This search varies the pressure for MgSnO2 (P4mm). The target is a density of 4.2 g/cm³, give or take 0.1 g/cm³. The calculations use PBE+D3(BJ) in VASP. The runs are limited to 0, 2, 4 and 6 GPa.

At 2 GPa, the first run yields 4.5 g/cm³. The current value is too high. The next setting follows from physics, because pressure raises the density. We choose 0 GPa. It yields 4.3 g/cm³. The tolerance is met, so the search ends. It took two runs in total.